**Searching crystals that contain cobalt for a chosen shear modulus**

In this example we search 10 crystals that contain cobalt for one with a shear modulus of 86.1 GPa, within 1.0 GPa. Each candidate's shear modulus is calculated in turn with SevenNet-0 in SevenNet 0.13.0. Before we begin, it helps to look at the volume per atom of each candidate, known from earlier calculations.

| candidate | structure | volume per atom (Å³) |
|---|---|---|
| MnCo2Ni | Pmm2 | 10.9 |
| Al5CoCuPt2Ir | Pm | 13.7 |
| CoCu3 | Cu3Au type | 11.8 |
| Fe3Co4Pd4Pt | Pmm2 | 13.2 |
| CoNiSn2 | Pmma | 17.3 |
| MnFe2Co | P3m1 | 10.7 |
| Co2NiSn6 | P-3m1 | 20.4 |
| CoNi4Pt3Si8 | Cm | 13.4 |
| Ti4Ga2FeCo5 | Amm2 | 13.0 |
| Co3PdSi2Ge2 | Pm | 13.2 |

A helpful pattern from earlier results on crystals that contain cobalt is that a larger volume per atom usually comes with a lower shear modulus. We follow it when choosing.

1. The first candidate is Fe3Co4Pd4Pt. Its shear modulus comes out as 49.3 GPa.
2. Since the value is too low, we look for a smaller volume per atom. MnFe2Co has 10.7 Å³, and its result is 86.0 GPa.

The result is near enough to 86.1 GPa, and this crystal is the one we wanted.